For Hf (hcp), the strain along [11-20] under uniaxial stress giving a volume per atom of 22.60 Å³, within 0.01 Å³, is located through r2SCAN calculations in GPAW. Only the following settings are available for runs: -1, 0, +1 and +2 %.

A first calculation at 0 % yields 22.40 Å³. The current value is too low, and stretching a crystal usually gives it more volume. The search therefore moves to +1 %. The result there is 22.50 Å³. A straight-line estimate gives about +2.0 %. The nearest setting, +2 %, yields 22.60 Å³. That meets the target within the tolerance. The search stops here after three runs.